The question is which of the 11 crystals that contain lead reaches a maximum zone-centre phonon frequency without LO shift of 135 cm⁻¹ within 30 cm⁻¹. Each candidate gets its own calculation with SevenNet-l3i5 in SevenNet.

Known beforehand is the mean atomic mass of every candidate:

```
candidate            mean atomic mass (u)
Zr2Pb2Se5S (Amm2)                   102.4
TaPb2BiS6 (C2/m)                     99.7
ZrSnPb2O6 (I4mm)                     72.0
LaTaPb2O6 (Pmm2)                     83.0
Y6SnPb (P4/mmm)                     107.4
Zr2HfPb3O9 (Amm2)                    75.1
In2Pb3O5F2 (I4/mmm)                  80.8
CrPb2 (P6_222)                      155.5
SrHfTiPbO6 (Pmm2)                    61.7
Cr2CoPb (Heusler)                    92.5
ZrHfPb2O6 (I4mm)                     78.0
```

For crystals that contain lead, earlier results link mean atomic mass and maximum zone-centre phonon frequency without LO shift. A higher mean atomic mass usually comes with a lower maximum zone-centre phonon frequency without LO shift. The next candidate is chosen on this basis.

The first calculation, for ZrSnPb2O6, gives 745 cm⁻¹. Since this exceeds the target, the search moves to a higher mean atomic mass. Zr2Pb2Se5S has 102.4 u and gives 364 cm⁻¹. The result lies above the target. Next is Y6SnPb, with a higher mean atomic mass of 107.4 u. It gives 137 cm⁻¹. Its value meets the target of 135 cm⁻¹. This is the crystal that was looked for.